We seek the biaxial strain in the (001) plane that brings the minimum direct gap of Ca4Sb2O (I4/mmm) to 2.65 eV. The tolerance is 0.01 eV. Calculations use PBE0@PBE in GPAW. We used structures relaxed with PBEsol. Calculations are available only at -3, -2, -1 and 0 %.

The first run, at −2 %, gives 2.61 eV.

The result is too low. To find the direction, we run at 0 % and obtain 2.68 eV.

Drawing a straight line through the last two results points to about −0.9 %. At the nearest setting, −1 %, the result is 2.65 eV.

This is within the tolerance of the target, so the search stops.